### Searching films that contain arsenic for a target ionisation energy

Using PBE in Quantum ESPRESSO 7.5, I calculate the ionisation energy of 13 films that contain arsenic one at a time until one gives 4.80 eV within 0.03 eV. I list below the band gap of each candidate, as known from earlier calculations.

```
candidate          crystal structure                    film  band gap (eV)
Ga5SbAs2P2(11-20)                R3m                   8.1 Å            1.0
In3SbAs2(100)                   Imm2                   6.7 Å            0.5
GaInAsP(11-20)                   R3m                  10.4 Å            1.0
InAs(110)                zinc blende                  17.5 Å            0.3
AlInSbAs(11-20)                  R3m                   6.5 Å            0.2
CdPb2As2(100)                 Cmc2_1                   6.7 Å            0.2
AlGaAsN(11-20)                   R3m                   3.5 Å            2.2
B2SbAs(11-20)                    R3m                   3.6 Å            1.1
In2SbAs(110)                       –  9 Å, As at the surface            0.6
AlInAsP(11-20)                   R3m                   6.2 Å            0.5
AlIn4As4P(11-20)                 R3m                   4.3 Å            1.7
Ga5Sb4As(100)                   Imm2                   8.7 Å            0.6
Ga2In3As2P3(100)                Imm2                   8.3 Å            1.0
```

My choice was guided by earlier results for films that contain arsenic. In these, a larger band gap mostly comes with a higher ionisation energy.

My first calculation is for GaInAsP(11-20) and gives 5.07 eV. Too high, so next comes In3SbAs2(100) with a smaller band gap of 0.5 eV, giving 4.79 eV. This crystal meets the target of 4.80 eV, which ends the search.